Using PBEsol in Quantum ESPRESSO, we calculate the minimum direct gap of 12 crystals of three elements one at a time until we find one that reaches 0.558 eV within 0.100 eV. The following table summarises the mean nearest-neighbour distance for all candidates, as obtained in earlier calculations.

```json
[
  {"candidate": "ZrNiSn", "structure": "half-Heusler", "mean nearest-neighbour distance (Å)": 2.627},
  {"candidate": "Al2GaAs3", "structure": "P3m1", "mean nearest-neighbour distance (Å)": 2.456},
  {"candidate": "MgPbO2", "structure": "P4/nmm", "mean nearest-neighbour distance (Å)": 2.154},
  {"candidate": "YH3O3", "structure": "P6_3", "mean nearest-neighbour distance (Å)": 1.183},
  {"candidate": "NaSnAs", "structure": "P6_3mc", "mean nearest-neighbour distance (Å)": 2.807},
  {"candidate": "Mg3Hg2Te5", "structure": "I-4m2", "mean nearest-neighbour distance (Å)": 2.798},
  {"candidate": "NaCuO2", "structure": "Cmcm", "mean nearest-neighbour distance (Å)": 1.949},
  {"candidate": "Na3YCl6", "structure": "R-3", "mean nearest-neighbour distance (Å)": 2.666},
  {"candidate": "Mg5ZnO6", "structure": "P31m", "mean nearest-neighbour distance (Å)": 1.971},
  {"candidate": "LiYO2", "structure": "I4_1/amd", "mean nearest-neighbour distance (Å)": 2.223},
  {"candidate": "CdPbSe2", "structure": "P3m1", "mean nearest-neighbour distance (Å)": 2.705},
  {"candidate": "LiHS", "structure": "Ama2", "mean nearest-neighbour distance (Å)": 1.729}
]
```

Among crystals of three elements, a larger mean nearest-neighbour distance has mostly gone together with a smaller minimum direct gap in earlier results. We use this trend to decide which candidate to try next. Our first choice is Na3YCl6, for which we obtain 5.380 eV. This is too high, so a crystal with a larger mean nearest-neighbour distance is chosen next: NaSnAs, with a mean nearest-neighbour distance of 2.807 Å. It gives 0.495 eV. The result lies close enough to the target of 0.558 eV, and this crystal is therefore the one sought.